The task: find the pressure at which RbPbI2Br (Pmmm) has a mean nearest-neighbour distance of 3.01 Å, to within 0.01 Å. We compute with LDA in VASP 6.6.1. The set of possible settings consists of 0, 2, 4 and 8 GPa and nothing in between.

We begin with 0 GPa. The result is 3.21 Å. The current result is too high. We use the fact that pressure usually brings the atoms closer together and choose 2 GPa as the next setting. This run gives 3.14 Å. The linear estimate from the last two runs points to about 5.7 GPa. We run at 4 GPa, the closest available setting, and obtain 3.08 Å. A linear estimate puts the target at about 6.3 GPa. The closest available setting is 8 GPa, which yields 3.01 Å. The result meets the target 3.01 Å within the tolerance, and we stop here after four runs.